## Candidate search for a specified formation energy among crystals that contain manganese

Calculations with LDA in SIESTA were run on one candidate at a time to find which of 13 crystals that contain manganese had a formation energy of 0.35 eV/atom, within 0.04 eV/atom.

For each candidate, mean nearest-neighbour distance was available from earlier calculations and is shown here.

| candidate | mean nearest-neighbour distance (Å) |
|---|---|
| Mn2WSn (Heusler) | 2.592 |
| MnFe2Co (P4/mmm) | 2.393 |
| Mn4Te3Se (Pm-3m) | 2.728 |
| Mn2MoSi (Heusler) | 2.467 |
| MnCu2SnS4 (I-42m) | 2.285 |
| Mn2TeSe (P-6m2) | 2.617 |
| Mn2CoSb (F-43m) | 2.539 |
| V2MnCrO7 (C2) | 1.788 |
| Mn6AlSnC2 (P4/mmm) | 2.042 |
| Mn2FeSb (F-43m) | 2.534 |
| Mn2CrSi (Heusler) | 2.383 |
| MnReS4 (P-1) | 2.267 |
| MnIrS4 (P2_1/c) | 2.224 |

The choice was guided by earlier results for crystals that contain manganese: in most of them, a larger mean nearest-neighbour distance came with a higher formation energy.

For the first candidate, V2MnCrO7, the calculated formation energy was -2.51 eV/atom. Since the last result fell short of the target, Mn4Te3Se was tried next, as its mean nearest-neighbour distance of 2.728 Å was larger. It gave 0.32 eV/atom. This crystal was accepted as the one sought, which ended the search.